The aim of this search is to identify, among 14 crystals of space group I-42m, one whose mean nearest-neighbour distance equals 2.14 Å to within 0.01 Å. Each candidate was calculated individually with CP2K 2026.2 at the LDA level. The following table gives the known mean atomic mass for every candidate.

```json
[
  {"candidate": "GaCd2AgS4", "mean atomic mass (u)": 66},
  {"candidate": "MgAg2SiSe4", "mean atomic mass (u)": 73},
  {"candidate": "CdAg2SnTe4", "mean atomic mass (u)": 120},
  {"candidate": "MgCd2HgSe4", "mean atomic mass (u)": 96},
  {"candidate": "Al3GaSb4", "mean atomic mass (u)": 80},
  {"candidate": "Al4GeSb2Te", "mean atomic mass (u)": 69},
  {"candidate": "ZrZnCu2Se4", "mean atomic mass (u)": 75},
  {"candidate": "GaCd2AgSe4", "mean atomic mass (u)": 90},
  {"candidate": "Cu2HgPbTe4", "mean atomic mass (u)": 131},
  {"candidate": "Cu2HgGeTe4", "mean atomic mass (u)": 114},
  {"candidate": "KLaSn2O6", "mean atomic mass (u)": 51},
  {"candidate": "Cu2HgSiTe4", "mean atomic mass (u)": 108},
  {"candidate": "CdAg2SiTe4", "mean atomic mass (u)": 108},
  {"candidate": "Cu2HgSnTe4", "mean atomic mass (u)": 120}
]
```

Among crystals of space group I-42m, a higher mean atomic mass has in earlier results mostly gone with a larger mean nearest-neighbour distance. The selection of candidates was guided accordingly. The first calculation, for GaCd2AgSe4, yields a mean nearest-neighbour distance of 2.48 Å. As the result exceeds the target, we turned to KLaSn2O6, whose mean atomic mass is lower (51 u). The calculated value is 2.14 Å. Its value matches the target of 2.14 Å within the tolerance, so this is the crystal being looked for.